## A search among crystals that contain platinum for a chosen density of states near the Fermi level

I sought, among 11 crystals that contain platinum, a crystal with a density of states near the Fermi level of 0.501 states/eV per atom within 0.020 states/eV per atom. The density of states near the Fermi level was computed with r2SCAN in VASP 6.6.1, one candidate at a time. For each candidate I already have the mean nearest-neighbour distance from previous calculations, which the following table lists.

```
candidate,structure,mean nearest-neighbour distance (Å)
NiPt3Si3Ge,Pm,2.38
MnPt2Sn,Heusler,2.78
PtRu,CsCl type,2.68
Pd3PtSi4,R3,2.48
Pt2WMo,Pm,2.74
PtGe2,Pnnm,2.51
Al3CuPd3Pt,P4mm,2.60
Al3CuPt,P3m1,2.48
Pt4SiGe3,Pm,2.46
PtGeTeS,R3m,2.65
CoPtIr2Si4,Pm,2.36
```

Among crystals that contain platinum, a larger mean nearest-neighbour distance has mostly gone together with a higher density of states near the Fermi level in earlier results, and I let this guide my choice. For CoPtIr2Si4, the first candidate, I obtain 0.214 states/eV per atom. As the value is too low, I went on to Al3CuPt, whose mean nearest-neighbour distance of 2.48 Å is larger. The calculation gives 0.187 states/eV per atom. Against the tendency I had assumed, Al3CuPt moves the value away from the target. This shows that the mean nearest-neighbour distance does not determine everything. The search continues. Since the value falls short of the target, the next candidate should have a larger mean nearest-neighbour distance. I chose Al3CuPd3Pt (2.60 Å) and obtained 0.310 states/eV per atom. Too low. The next choice is therefore PtRu, with a larger mean nearest-neighbour distance of 2.68 Å. Its result is 1.352 states/eV per atom. The straight line through the previous two points meets the target at a mean nearest-neighbour distance near 2.61 Å. I chose PtGeTeS, at 2.65 Å, as the nearest remaining candidate and found 0.497 states/eV per atom. With this, I have found the crystal sought. The search took five runs.